# Target minimum direct gap of GaIn3Se4 (Pm): determination of the strain along [100] under uniaxial stress

The strain along [100] under uniaxial stress is sought at which GaIn3Se4 (Pm) has a minimum direct gap of 0.54 eV within 0.01 eV. Each run is a revPBE+D3(BJ) calculation in CP2K. The structures used here are those relaxed with PBE+D3(BJ). The choice of setting is restricted to -3.6, -2.4, -1.2 and 0 %.

The first run, at 0 %, gives 0.40 eV.

The first run used an extreme setting and gave a value that is too low, which leaves settings on one side only. The next is -1.2 %, giving 0.48 eV.

A linear estimate from the last two runs puts the target near -2.1 %. The closest setting available is -2.4 %, which gives 0.55 eV.

The target 0.54 eV is met within the tolerance, which ends the search after three runs.

Below, the same runs appear in the order in which they were carried out.

```
strain (%)	minimum direct gap (eV)
0	0.40
-1.2	0.48
-2.4	0.55
```